## Finding the biaxial strain in the (010) plane that gives Li2NiW2O8 (P-1) the required density

To find the biaxial strain in the (010) plane that gives Li2NiW2O8 (P-1) a density of 7.245 g/cm³ (within 0.007 g/cm³), we ran a series of PBEsol calculations in Quantum ESPRESSO. For this question, the choice is limited to -1.5, -1, -0.5 and 0 %, since those are the only settings at which runs are possible.

A first calculation at 0 % returns 7.158 g/cm³. The current value is too low, and stretching a crystal usually lowers its density. This points to -0.5 % as the next setting. The run gives 7.203 g/cm³. A linear estimate from the last two runs puts the target near -0.97 %. We run at -1 %, the closest available setting, and get 7.247 g/cm³. This is acceptably close to the target of 7.245 g/cm³, so the search is complete.

Below is the complete list of runs, kept in the order in which they were done.

| strain (%) | density (g/cm³) |
|---|---|
| 0 | 7.158 |
| -0.5 | 7.203 |
| -1 | 7.247 |